At which pressure does the density of TiSiC2 (P6_3mc) reach 3.70 g/cm³, within 0.01 g/cm³? To answer this, we ran PBEsol calculations in SIESTA. Runs exist for 0, 4, 8 and 12 GPa and for no other settings.

Starting at 0 GPa, we get 3.56 g/cm³.

The value so far is too low. Since pressure raises the density, the next setting to try is 8 GPa, which gives 3.70 g/cm³.

That result is within the tolerance, which ends the search.